Which pressure brings the mean nearest-neighbour distance of LaYGa2O6 (R32) to 2.0484 Å, within 0.0040 Å? Calculations with PBE, carried out in Quantum ESPRESSO, settle this. Only the settings 0, 5, 10 and 15 GPa can be computed.

We begin at 0 GPa. The result is 2.0600 Å.

The current value is too high. Since pressure usually brings the atoms closer together, the setting should move accordingly. The next run uses 10 GPa. Its value is 2.0257 Å.

The last two runs define a straight line. It meets the target at roughly 3.4 GPa, so the next run is at 5 GPa. The value is 2.0418 Å.

The search ends without a setting that meets the tolerance. The target of 2.0484 Å is bracketed by the results for 0 GPa and 5 GPa, which are neighbours. Of these, 5 GPa comes closest, with 2.0418 Å. Between the two results, a straight line meets the target near 3.2 GPa.